# Finding the pressure that gives Zn3SnTe4 (P4/mmm) a chosen volume per atom

This section describes a search for the pressure that brings the volume per atom of Zn3SnTe4 (P4/mmm) to 24.86 Å³, within a tolerance of 0.08 Å³. All runs used r2SCAN in VASP. Runs could be performed only at 0, 1, 2 and 4 GPa.

We started at 4 GPa, which gives 24.12 Å³.

Our value is too low. We know that pressure lowers the volume per atom, so the next setting to try is 1 GPa, and it yields 25.23 Å³.

Fitting a straight line to the last two points gives an estimate of about 2.0 GPa. The next run is at the nearest available setting, 2 GPa, and gives 24.82 Å³.

This value is close enough to the target of 24.86 Å³, and no further runs are needed.